# Which of the crystals that contain aluminium has the wanted minimum direct gap

Problem: which of 10 crystals that contain aluminium has a minimum direct gap of 1.51 eV, to within 0.10 eV? We calculate the minimum direct gap with PBE in CP2K, one candidate at a time. Each crystal structure was first relaxed with PBEsol, and the calculations started from these geometries. The table lists the mean atomic mass of the candidates, which is known in advance.

| candidate | structure | mean atomic mass (u) |
|---|---|---|
| ScAl4InN6 | Cm | 29 |
| YAl2Ga4InN8 | Pm | 41 |
| Ga3AlAs4 | Pmm2 | 67 |
| YScAlN3 | Imm2 | 34 |
| Al2Ga3InN6 | P31m | 38 |
| Al2Ga4AsP5 | Pmm2 | 47 |
| AlGaSbP | Pm | 62 |
| YScAl2O6 | R32 | 28 |
| Al4Ga3As5P2 | Cm | 54 |
| Lu4ScAl2GaO12 | R3 | 53 |

Among crystals that contain aluminium, a higher mean atomic mass has so far mostly gone with a smaller minimum direct gap. This guides the choice of the next candidate.

1. Starting with YScAl2O6, we find a minimum direct gap of 4.08 eV.
2. The value exceeds the target, so Al4Ga3As5P2, with a higher mean atomic mass of 54 u, comes next and gives 1.54 eV.

This is the crystal that meets the target of 1.51 eV, so the search is complete.